### On the pressure required for a given lattice parameter a of TaNb3N4 (R-3m)

Calculations with PBE, performed in VASP, are used to determine the pressure at which TaNb3N4 (R-3m) attains a lattice parameter a of 3.1178 Å, to within 0.0010 Å. The set of settings at which calculations were possible is limited to 0, 2, 4 and 8 GPa.

The first calculation, at 8 GPa, gives 3.1048 Å. The search has so far produced a value that is too low. As pressure usually shortens the lattice parameters, the next run is made at 2 GPa, which returns 3.1234 Å. Drawing a straight line through the two most recent results suggests about 3.8 GPa. The run is therefore made at 4 GPa, the nearest available setting, and yields 3.1171 Å. With 3.1171 Å at 4 GPa, the target of 3.1178 Å is reached within the tolerance after three runs in total.

All of the calculations mentioned in the preceding paragraphs are summarised below in chronological order.

| pressure (GPa) | a (Å) |
|---|---|
| 8 | 3.1048 |
| 2 | 3.1234 |
| 4 | 3.1171 |